This entry determines, by PBEsol calculations in GPAW, the pressure at which Ba2Na2H3F3 (P-4m2) attains a lattice parameter a of 4.133 Å within 0.010 Å. Only the settings 0, 3, 6 and 12 GPa are open to calculation.

Beginning with 0 GPa, I get 4.203 Å. The value so far is too high. Since pressure usually shortens the lattice parameters, I move to 6 GPa, which gives 4.070 Å. A straight line through the last two runs reaches the target at about 3.2 GPa. The nearest setting available is 3 GPa, which gives 4.131 Å. The result falls inside the tolerance, and I stop the search at this point.

I list all runs described above in the order in which I made them.

| pressure (GPa) | a (Å) |
|---|---|
| 0 | 4.203 |
| 6 | 4.070 |
| 3 | 4.131 |